Goal: a band gap of 0.32 eV for YIn2N3 (Immm), within 0.01 eV, by adjusting the biaxial strain in the (001) plane. All runs use PBE in VASP. The workflow only runs at a fixed set of settings, so I can choose among -0.8, 0, +0.8 and +1.6 % and no other values.

At 0 %, the first calculation yields 0.29 eV.
The value is below the target. With a single run I cannot tell which direction raises it, so I try +1.6 % next and get 0.20 eV.
A straight line through the last two runs reaches the target at about −0.53 %. The nearest available setting is −0.8 %, which gives 0.32 eV.
The search is complete after three runs, as the result falls within the tolerance.